### Screening point defects in crystals that contain chlorine for a desired maximum gap near the Fermi level

Which of 8 point defects in crystals that contain chlorine has a maximum gap near the Fermi level of 1.6 eV, within 0.1 eV? The maximum gap near the Fermi level is calculated with PBE in SIESTA, one candidate at a time.

The table below lists the change in volume per atom for each candidate, taken from earlier calculations.

\begin{tabular}{lrrr}
\hline
candidate & crystal structure & defect & change in volume (\%) \\
\hline
K5Br2Cl3 & C2/m & 16.7\% S & 0.7 \\
CdHClO & P6\_3mc & P-doped, cell of 32 atoms & 5.5 \\
Na3ClO & Pm-3m & 12.5\% P & 7.8 \\
NaLiCl2O8 & Amm2 & Se-doped, cell of 24 atoms & 4.4 \\
Li3ClO & Pm-3m & Se-doped, cell of 40 atoms & 1.1 \\
K6BrCl5 & C2/m & 10\% S & 0.8 \\
KSn2Cl5 & I4/mcm & Rb-doped, cell of 32 atoms & 1.1 \\
SrCl2 & fluorite & 25\% Se & 4.6 \\
\hline
\end{tabular}

Within point defects in crystals that contain chlorine, earlier data show that crystals with a larger change in volume per atom mostly have a smaller maximum gap near the Fermi level. This is used to direct the search.

The calculation for SrCl2 with 25% Se, the first candidate, gives a maximum gap near the Fermi level of 3.5 eV. The result exceeds the target, so the search turns to a larger change in volume per atom. With Na3ClO with 12.5% P, whose change in volume per atom is 7.8 %, the value is 1.6 eV. The crystal therefore meets the requirement, and the search stops after two runs.